### A search among films that contain magnesium for a chosen ionisation energy

Among 11 films that contain magnesium, a crystal with an ionisation energy of 3.9 eV, within 0.1 eV, was sought. Candidates were calculated one after another with r2SCAN in the unnamed code.

Before the search, the band gap of every candidate was available from earlier work, and these values were tabulated as follows.

\begin{tabular}{lrrr}
\hline
candidate & crystal structure & film & band gap (eV) \\
\hline
MgZn2O3(010) & Imm2 & 4.9 Å & 2.313 \\
Mg2Zn3TeSe4(11-20) & R3m & 8.2 Å & 2.606 \\
MgCdTe2(11-20) & P3m1 & 11.4 Å & 2.401 \\
MgTe(001) & rock salt & 11.9 Å & 1.288 \\
Mg2Ge(110) & antifluorite & 13.5 Å & 0.659 \\
MgBe2As2(11-20) & P-3m1 & 11.3 Å & 1.170 \\
MgWO4(010) & P2/c & 11.5 Å & 4.010 \\
Mg2CdSeS2(100) & Cmc2\_1 & 12.3 Å & 3.125 \\
MgZn2N2(10-11) & P-3m1 & 12.8 Å & 0.604 \\
Mg2V2O7(110) & C2/m & 15.1 Å & 3.050 \\
MgZn4S5(100) & Imm2 & 7.6 Å & 3.196 \\
\hline
\end{tabular}

In selecting candidates, I relied on the trend found earlier for films that contain magnesium: those with a larger band gap mostly showed a higher ionisation energy.

First, MgTe(001) was calculated, with a result of 5.3 eV.

As the result lay above the target, Mg2Ge(110) was taken next for its smaller band gap of 0.659 eV, and it gave 4.0 eV.

It was thus the crystal the search had aimed at, and no further candidates were examined.